We require a crystal, from 14 crystals of space group P1, whose density is 4.938 g/cm³ (tolerance 0.080 g/cm³). Each candidate is calculated in turn with UPET at the PET-MAD-S 1.6 level. For guidance, the mean atomic mass of each candidate, already known, is tabulated below.

| candidate | mean atomic mass (u) |
|---|---|
| Ga2InSb3As2P4 | 74 |
| ScGa2InN4 | 44 |
| Mg3In3SiGe | 65 |
| TiO2 | 27 |
| ZnAg2GeTe2Se2 | 96 |
| Zn4Cd8Te4Se5S3 | 90 |
| Zn2Ge2SbAsP2 | 67 |
| Zn2Sn2SbAsP2 | 78 |
| CdCu2SnSe2S2 | 73 |
| ZrHf3SiCN2 | 87 |
| GeSnSeS3 | 61 |
| ZnCu2SnSe3S | 73 |
| CdAg2SnSe2S2 | 84 |
| Zn2Si2SbAsP2 | 56 |

For crystals of space group P1, previous results indicate that the density is mostly higher where the mean atomic mass is higher. The choice of the next candidate follows this trend.

The first candidate is ZnAg2GeTe2Se2, with a density of 5.767 g/cm³. Since the value is too high, the search moves to a lower mean atomic mass and takes Zn4Cd8Te4Se5S3 (90 u), which yields 5.391 g/cm³. The straight line through the two latest results meets the target at a mean atomic mass of about 83 u. Among the remaining crystals CdAg2SnSe2S2, with 84 u, is closest, and its result is 5.235 g/cm³. Being too high, this points towards a lower mean atomic mass. The candidate Zn2Sn2SbAsP2, with a mean atomic mass of 78 u, gives 5.149 g/cm³. The value exceeds the target. We therefore moved to Ga2InSb3As2P4, whose mean atomic mass is lower at 74 u, and obtained 4.993 g/cm³. Ga2InSb3As2P4 gives 4.993 g/cm³, which satisfies the target. In total, five runs were needed.